A formation energy of -1.775 eV/atom, with a tolerance of 0.100 eV/atom, is to be found among 11 crystals that contain aluminium. Each candidate is calculated separately with r2SCAN in VASP.

For each candidate, mean nearest-neighbour distance is already known from earlier calculations and is listed here:

| candidate | structure | mean nearest-neighbour distance (Å) |
|---|---|---|
| Al2InSbAs2 | P3m1 | 2.55 |
| Mg2AlGaAu4 | P-6m2 | 2.70 |
| Al5InSb2As4 | Pm | 2.51 |
| Al3InP4 | I-42m | 2.39 |
| ScAlIn2O6 | P-6m2 | 2.00 |
| AlSe | rock salt | 2.72 |
| ZnAl | Fd-3m | 2.74 |
| Al4P3N | Pm-3m | 2.42 |
| YSc2Al2N5 | C2/m | 2.13 |
| Al5GaSb2As4 | Cm | 2.49 |
| RbHf2AlO6 | P4/mmm | 2.02 |

Since earlier results for crystals that contain aluminium show that a higher formation energy is mostly found together with a larger mean nearest-neighbour distance, the candidates were chosen accordingly. A first calculation for Al5GaSb2As4 yields -0.466 eV/atom. To bring the result down, YSc2Al2N5 was tried, having a smaller mean nearest-neighbour distance of 2.13 Å. It gives -1.712 eV/atom. This crystal meets the tolerance and is the one that was looked for.